The target was a maximum zone-centre phonon frequency without LO shift of 528.91 cm⁻¹, within 20.00 cm⁻¹, among 12 crystals of four elements. Each candidate was calculated separately with revPBE in SIESTA.

The volume per atom of each candidate was known from earlier calculations and is listed in the table below.

```
candidate   structure  volume per atom (Å³)
ScAlAg2O4       P-3m1                 13.10
Cd4Pb2TeS5       P3m1                 31.02
CdHgSeS           R3m                 28.43
TiAlCoIr         Pmmm                 13.80
Cu2ZnSnS4         I-4                 21.43
Ca2ZrSnO6      P4/mmm                 14.18
RbZr2InO6       I-42m                 14.05
CdSnSeS          Pmm2                 33.56
InAgPCl          P3m1                 28.61
Y2AlSi2Sn        C2/m                 21.58
Na2YAuF6        Fm-3m                 19.85
Ba2TiPbO6      P4/mmm                 15.07
```

Earlier results for crystals of four elements had shown that those with a larger volume per atom mostly had a lower maximum zone-centre phonon frequency without LO shift. This guided the choice of candidates.

Calculation began with Cd4Pb2TeS5, whose maximum zone-centre phonon frequency without LO shift came out at 278.51 cm⁻¹. The value lay below the target. Y2AlSi2Sn, with a smaller volume per atom of 21.58 Å³, was calculated next and gave 295.37 cm⁻¹. A result that low called for a smaller volume per atom. The next candidate, ScAlAg2O4, with a volume per atom of 13.10 Å³, gave 677.37 cm⁻¹. Following a straight line through the two latest results, the target lay at a volume per atom of about 16.40 Å³. Ba2TiPbO6, at 15.07 Å³, was the nearest of those left and gave 647.32 cm⁻¹. A straight line through the last two results put the target at a volume per atom of about 22.83 Å³. Of the remaining candidates, Cu2ZnSnS4 (21.43 Å³) came nearest and gave 314.99 cm⁻¹. The result fell short of the target, and Na2YAuF6, whose volume per atom was 19.85 Å³, was chosen for its smaller volume per atom. It gave 517.96 cm⁻¹. This crystal was the one sought, and no further candidates were examined.